## Selecting from sheets that contain indium by in-plane Young's modulus

The question is which of 13 sheets that contain indium has an in-plane Young's modulus of 35.18 N/m, within 2.00 N/m. The in-plane Young's modulus is calculated for one candidate at a time with PBE in VASP. Earlier calculations give the mean nearest-neighbour distance of each candidate, as listed below.

| candidate | mean nearest-neighbour distance (Å) |
|---|---|
| InBiPI | 2.9183 |
| In2Se3 | 2.7395 |
| In2SeS | 2.6168 |
| InBiPF | 2.5638 |
| InCl | 2.8517 |
| InBr | 3.0263 |
| InI | 3.2433 |
| InBiPBr | 2.8495 |
| In2S3 | 2.6020 |
| InBiTe2S | 2.8994 |
| InBiTeSe2 | 2.8726 |
| InBiPCl | 2.7811 |
| GaInTe2 | 2.7243 |

Earlier results for sheets that contain indium show that those with a larger mean nearest-neighbour distance mostly have a lower in-plane Young's modulus, and this guides the choice.

Starting with InI, the calculation gives 13.55 N/m. Too low. Next comes InBr, whose mean nearest-neighbour distance is smaller, at 3.0263 Å, and its result is 12.02 N/m. This does not follow the rule of thumb: InBr lies further from the target than before, so more than the mean nearest-neighbour distance is involved. The search continues. With the result too low, InBiPBr is chosen for its smaller mean nearest-neighbour distance of 2.8495 Å. It yields 38.26 N/m. According to a straight line through the last two points, a mean nearest-neighbour distance of about 2.8703 Å should meet the target. The closest remaining choice, InBiTeSe2 at 2.8726 Å, gives 36.53 N/m. That value lies close enough to 35.18 N/m, and this crystal ends the search after four runs.